This search asks which strain along [111] under uniaxial stress gives Si (diamond) a minimum optical phonon frequency of 517.65 cm⁻¹, with a tolerance of 0.70 cm⁻¹. The answer comes from a series of calculations with LDA in GPAW. Only -2, -1, +1 and +2 % are available as settings for the runs, and any answer must be chosen from among them.

To get started, we calculate at -1 % and obtain 515.55 cm⁻¹.

The value falls short of the target, but we need a second point to see the trend. At -2 % we obtain 517.31 cm⁻¹. The result lies within the tolerance, which means the search is finished. Reaching 517.65 cm⁻¹ took two runs.